### Adjusting biaxial strain in the (100) plane to reach a target mean nearest-neighbour distance for HfNi2Si2 (I4/mmm)

We sought the biaxial strain in the (100) plane at which the mean nearest-neighbour distance of HfNi2Si2 (I4/mmm) reaches 2.3780 Å, within 0.0007 Å, using PET-MAD-S 1.6 calculations in UPET. Runs are available at 0, +1, +2 and +3 % and at no other settings.

We began at +3 %, which yields 2.3836 Å. The current value is too high. As stretching a crystal usually moves its atoms apart, the appropriate next setting is +2 %, and this yields 2.3781 Å. As this falls within the tolerance, the search stops, having taken two runs in total.